The question is which of 9 crystals that contain aluminium has a formation energy of -1.717 eV/atom, within 0.060 eV/atom. The formation energy is calculated with r2SCAN in VASP 6.6.1, one candidate at a time.

The candidates and their mean nearest-neighbour distance, as known from earlier calculations, are set out below.

| candidate | structure | mean nearest-neighbour distance (Å) |
|---|---|---|
| AlGa2Ag3S6 | P31c | 2.4187 |
| Al2B4PN5 | P3m1 | 1.6622 |
| AlGa3InAs4P | Cm | 2.4413 |
| LiAlSn2O6 | Pmm2 | 1.9455 |
| AlIn3Ag4Se8 | C2 | 2.5505 |
| AlInAg2W4O16 | P2 | 1.8885 |
| AlPd3 | I4/mcm | 2.5584 |
| TiAl | P3m1 | 2.7977 |
| Al2InAs2P | Imm2 | 2.4535 |

Among crystals that contain aluminium, a larger mean nearest-neighbour distance has in earlier results mostly gone with a higher formation energy, which served as a guide in choosing the next candidate.

The initial candidate, AlIn3Ag4Se8, has a calculated formation energy of -0.582 eV/atom. Since the value exceeds the target, the next candidate is LiAlSn2O6, whose mean nearest-neighbour distance is smaller at 1.9455 Å. Its result is -1.970 eV/atom. The result lies below the target, and the search moves to a larger mean nearest-neighbour distance. For AlGa2Ag3S6 (2.4187 Å) the calculation yields -0.610 eV/atom. The search ended without a match. Taken together, the results and the rule that guided the search place the sought crystal at a mean nearest-neighbour distance between 1.9455 Å and 2.4187 Å, yet none of the remaining candidates falls within that interval. The closest value obtained was that of LiAlSn2O6, at -1.970 eV/atom.